The aim of this numerical experiment is to find the strain along [111] under uniaxial stress at which the volume per atom of Cu (fcc) reaches 11.60 Å³, within 0.01 Å³, using r2SCAN calculations in the unnamed plane-wave code. Only the settings 0, +1, +2 and +3 % are admissible in the runs, which means that the search proceeds over these values alone.

The first run, at +2 %, gives 11.54 Å³.
As the current result is too low and stretching a crystal usually gives it more volume, the search continues on the side this indicates, with +3 %. That run gives 11.60 Å³.
That is close enough to the target, so the search stops at this point, having taken two runs.